The share of Al replaced by Sc that gives GaAlAs2 (P3m1) a chosen density

The target is a density of 4.39 g/cm³ for GaAlAs2 (P3m1), within 0.01 g/cm³. The setting to vary is share of Al replaced by Sc. Each run uses PET-MAD-S 1.6 in UPET 0.3.1. The settings at which a calculation may be performed are restricted to 0, 33.3, 66.7 and 100 %.

The first run is at 66.7 %. It gives 4.31 g/cm³. Too low so far. One point cannot show the trend. The next run is at 0 %, and it gives 4.47 g/cm³. A linear estimate puts the target near 33 %. The nearest setting available is 33.3 %. There the result is 4.39 g/cm³. This is within the tolerance. The search ends here.